# Picking out a crystal of wanted defect formation energy from oxygen vacancies

The goal is a defect formation energy of 4.3 eV, within 0.1 eV, among 11 oxygen vacancies. Each candidate is calculated in turn, using PBE in GPAW.

Below, each candidate is listed with its outward shift of the neighbours from earlier calculations.

| candidate | crystal structure | defect | mean outward shift of neighbours (Å) |
|---|---|---|---|
| Si2GeSnO8 | Cmmm | O vacancy (next to 1 O, 2 Si and 1 Sn), cell of 23 atoms | −0.222 |
| Ba2ZrHfO6 | P4/mmm | O vacancy (next to 1 Hf and 1 Zr), cell of 29 atoms | 0.033 |
| ZrHfO4 | P-4m2 | O vacancy (next to 2 Hf), cell of 23 atoms | −0.066 |
| Hf3GeO8 | P-43m | O vacancy (4-fold site), cell of 23 atoms | −0.322 |
| GeO2 | P4_32_12 | O vacancy, cell of 23 atoms | −0.280 |
| HfTiO4 | P2_1/m | O vacancy (next to 2 Hf and 1 Ti), cell of 23 atoms | −0.059 |
| Ta2O5 | Pbam | O vacancy (site 2 of 3), cell of 27 atoms | 0.822 |
| NaAlO2 | R-3m | O vacancy, +1.2% biaxial strain in the (0001) plane, cell of 27 atoms | 0.004 |
| Mg4SiGeO8 | P3m1 | O vacancy (site 1 of 4), cell of 27 atoms | −0.217 |
| Mg2ZnO3 | P-3m1 | O vacancy (next to 6 Mg), cell of 23 atoms | 0.015 |
| Zr2SiGeO8 | Cmm2 | O vacancy (site 4 of 4), cell of 23 atoms | −0.081 |

The choice is guided by earlier results for oxygen vacancies: where the outward shift of the neighbours is larger, the defect formation energy is mostly higher as well. We start with the O vacancy in ZrHfO4, which gives 5.9 eV. Too high. Moving to a smaller outward shift of the neighbours, we try the O vacancy in Hf3GeO8 (−0.322 Å) and get 4.0 eV. A straight line through the last two results puts the target at an outward shift of the neighbours of about −0.282 Å. Of the candidates left, the O vacancy in GeO2 comes nearest with −0.280 Å, and it gives 2.9 eV. Against expectation, the O vacancy in GeO2 took the value away from the target. Clearly more than outward shift of the neighbours matters here, and the search goes on. With the result too low, we turn to the O vacancy in Zr2SiGeO8, which has a larger outward shift of the neighbours (−0.081 Å). Result: 4.3 eV. The search is therefore over: this crystal meets 4.3 eV.